## Finding the pressure that gives Ta2O5 (Cmmm) a chosen lattice parameter a

For Ta2O5 (Cmmm), we want to find the pressure at which the lattice parameter a comes to 3.8045 Å, within 0.0020 Å. We answer this with calculations using PBEsol in VASP. We cannot choose any setting we like here. The only ones we can run are 0, 2.5, 5 and 7.5 GPa.

We begin at 0 GPa. This first run gives 3.8455 Å. Let us use what we know from physics. The current value is too high, and pressure usually shortens the lattice parameters. That points us toward 5 GPa, and the calculation gives 3.8168 Å. The last two runs define a straight line, and that line reaches the target near 7.1 GPa. The closest setting on offer is 7.5 GPa. It gives 3.8037 Å. That result lies within the tolerance, and we can stop here. The search took three runs.